The goal: among 10 crystals that contain titanium, find a maximum zone-centre phonon frequency without LO shift of 662.1 cm⁻¹. Within 9.0 cm⁻¹ is fine. The maximum zone-centre phonon frequency without LO shift comes from PET-MAD-S 1.6, run in UPET, candidate by candidate.

First, the bulk modulus of each candidate. These come from earlier calculations.

| candidate | structure | bulk modulus (GPa) |
|---|---|---|
| Ti3Nb3Ga2 | Pmm2 | 110.6 |
| HfTi3CN3 | R3m | 234.8 |
| TiMo3N4 | P2/m | 266.6 |
| TiMoN2 | R3m | 216.4 |
| ZrTi2MoN4 | R3m | 243.6 |
| TiVSi3Ge | C2 | 144.3 |
| HfTiMo2N4 | P2/m | 272.1 |
| Zr3TiN2 | Pm | 161.9 |
| ZrHfTiN3 | Imm2 | 224.1 |
| Ti2Ta2CN3 | Pmm2 | 273.3 |

We look at earlier results for crystals that contain titanium. Those with a higher bulk modulus mostly show a higher maximum zone-centre phonon frequency without LO shift. So we choose with that in mind. We start with ZrHfTiN3. Its maximum zone-centre phonon frequency without LO shift comes out at 548.8 cm⁻¹. Below target. Next is Ti2Ta2CN3, whose bulk modulus is higher, at 273.3 GPa. We get 661.7 cm⁻¹. That matches 662.1 cm⁻¹. This is the one. It took two runs.